Using PBEsol in VASP, we calculate the density of 9 crystals of space group Cm one at a time until one reaches 5.096 g/cm³, within 0.050 g/cm³.

The table below gives the mean atomic mass of each candidate, which is already known.

| candidate | mean atomic mass (u) |
|---|---|
| In6As5P | 91.21 |
| Ta2Nb4Se15 | 91.34 |
| Al3AsPN | 33.47 |
| Mo2As3P | 74.61 |
| KNa3Ag8S6 | 64.63 |
| Sc2Al3Ga2N7 | 29.17 |
| Ba2Sn2Te3Se3 | 113.18 |
| Sn5Te2Se2S | 103.88 |
| GeSn3TeSe3 | 99.16 |

Earlier results for crystals of space group Cm show that those with a higher mean atomic mass mostly have a higher density, and we use this to guide the choice of the next candidate. Beginning with GeSn3TeSe3, we find a density of 6.140 g/cm³. The value is too high. A lower mean atomic mass should help, so we take Mo2As3P, whose mean atomic mass is 74.61 u, and obtain 7.756 g/cm³. The result for Mo2As3P moved away from the target, against the rule of thumb, so the mean atomic mass is not all that counts. The search continues nonetheless. Since the result is above the target, we turn to a crystal with a lower mean atomic mass, namely Sc2Al3Ga2N7 (29.17 u). It gives 5.075 g/cm³. This crystal satisfies the target of 5.096 g/cm³, which ends the search.